## What pressure gives Sn (bcc) the lattice parameter a we want?

At which pressure does the lattice parameter a of Sn (bcc) reach 3.70 Å, give or take 0.01 Å? Calculations with r2SCAN in GPAW can answer that. Runs are possible at 0, 1.5, 3 and 4.5 GPa, and at no other settings.

At 0 GPa, the first calculation comes out at 3.77 Å. Physics gives a clear hint here, since pressure usually shortens the lattice parameters. As the value so far is too high, the next step is 3 GPa, which yields 3.70 Å. That is close enough, and the search ends.